We want the biaxial strain in the (001) plane that brings the mean nearest-neighbour distance of AlSb (zinc blende) to 2.698 Å, with a tolerance of 0.002 Å. To find it, we run calculations with PBE+D3 in CP2K 2026.2 at several settings. Keep in mind that results can be obtained for -1.5, 0, +1.5 and +3 % only, so those are the settings we can check.

As a starting point we take 0 %, which gives 2.684 Å. With the result too low, we use a piece of physics: stretching a crystal usually moves its atoms apart. That puts the next setting at +3 %, and the calculation gives 2.713 Å. From the last two results, a straight line suggests about +1.4 %. So we try +1.5 %, the nearest available setting. The result is 2.698 Å. This is within the tolerance. The answer is +1.5 %, with 2.698 Å, found after three runs.